**The biaxial strain in the (001) plane required for a target band gap of Li8S3O (Pm-3m)**

At which biaxial strain in the (001) plane does the band gap of Li8S3O (Pm-3m) reach 3.012 eV, within 0.007 eV? PBE calculations in VASP 6.6.1 answer this. Calculations are available only at the following settings: 0, +0.75, +1.5 and +2.25 %.

A first run is made at 0 %. It gives 3.034 eV. Because the first setting lay at the limit of the range and the value came out too high, only one side is left to search. The run at +0.75 % gives 2.997 eV. The search ends without a setting that meets the target. The settings 0 % and +0.75 % are adjacent, and their results enclose 3.012 eV, yet both lie outside the tolerance. Of the two, +0.75 % comes closest with 2.997 eV. Interpolating linearly gives about +0.45 %.